The task is to find, among 12 films that contain cadmium, one whose ionisation energy is 5.223 eV to within 0.040 eV. Each candidate is calculated separately with PBE in PySCF. The geometry of each crystal was taken from a previous relaxation with PBEsol. We begin from earlier calculations, which give the following band gap for the candidates.

```
candidate        crystal structure                     film  band gap (eV)
Cd2PCl(11-20)                 P3m1                    4.3 Å          2.069
Cd3Te2Se(10-10)                  –  12 Å, Se at the surface          1.287
Cd2TeS(11-20)                    –   8 Å, Te at the surface          2.017
CdHg2Te2S(010)                   –   14 Å, S at the surface          0.282
HgCdSe2(11-20)                P3m1                    8.7 Å          1.242
Ba2CdAs2(100)               Cmc2_1                    6.8 Å          0.673
CdAs(010)                     Pbca                   11.7 Å          0.482
CdHg2Te2Se(010)                  –  14 Å, Se at the surface          0.533
CdSe(110)              zinc blende                   12.9 Å          1.254
CdTe(110)              zinc blende                    9.3 Å          1.563
CdHgS2(11-20)                  R3m                    6.2 Å          1.350
CdHgTeS(11-20)                   –   8 Å, Te at the surface          1.589
```

The choice is guided by earlier results for films that contain cadmium, in which a larger band gap mostly comes with a higher ionisation energy.

1. First, Cd2PCl(11-20) is calculated. The result is 5.690 eV.
2. Too high. A smaller band gap should help, so the next candidate is CdHgTeS(11-20), with a band gap of 1.589 eV. It gives 5.315 eV.
3. The linear estimate from the last two results is a band gap of about 1.471 eV. Of the crystals left, CdTe(110), at 1.563 eV, is nearest, and it gives 5.230 eV.

No further crystals need to be checked, since this one is within the tolerance of the target.